Search among films with (100) faces for a crystal with a given ionisation energy

This search looked for a crystal among 13 films with (100) faces whose ionisation energy was 5.27 eV to within 0.10 eV. Each candidate was calculated separately with LAK in VASP 6.6.1. Structural relaxation had been done earlier with r2SCAN, and those structures were used as input. For each candidate, band gap was available from earlier calculations and is shown here.

```
candidate,crystal structure,film,band gap (eV)
B3P2N(100),Imm2,7.5 Å,1.43
Al4GaSb5(100),Imm2,8.7 Å,1.11
In3SbAsP(100),Imm2,6.5 Å,0.50
RbO(100),Immm,12.5 Å,1.43
LiC(100),Immm,7.3 Å,4.03
SiO2(100),rutile,12.6 Å,5.68
Ga2SeS(100),Pmn2_1,9.3 Å,1.53
Hg5TeSe4(100),I-4m2,8.8 Å,0.77
InHO2(100),Pmn2_1,10.0 Å,2.23
HfSnO4(100),Cmmm,6.8 Å,2.39
YClO(100),P4/nmm,9.7 Å,4.79
PbSbS2Br(100),C2/m,20.5 Å,1.08
ZrSe2(100),Pca2_1,13.3 Å,1.21
```

Earlier results for films with (100) faces showed that those with a larger band gap mostly had a higher ionisation energy. This guided the choice of candidates.

The first candidate was YClO(100), with an ionisation energy of 6.25 eV. Since the last result exceeded the target, LiC(100) was tried next, as its band gap of 4.03 eV was smaller. It gave 6.29 eV. The result for LiC(100) moved away from the target, against the rule of thumb, so band gap was not all that counted. The search continued. To bring the value down toward the target, HfSnO4(100) was taken next for its smaller band gap of 2.39 eV. The result was 8.02 eV. Against the rule of thumb, the value for HfSnO4(100) lay further from the target, so band gap was not all that counted. More candidates followed. Since the last result exceeded the target, In3SbAsP(100) was tried next, as its band gap of 0.50 eV was smaller. It gave 4.88 eV. A straight line through the last two results put the target at a band gap of about 0.73 eV. Of the remaining candidates, Hg5TeSe4(100) came nearest, with 0.77 eV, and it gave 5.33 eV. This crystal met the tolerance, and the search ended with it. In total, five runs were made.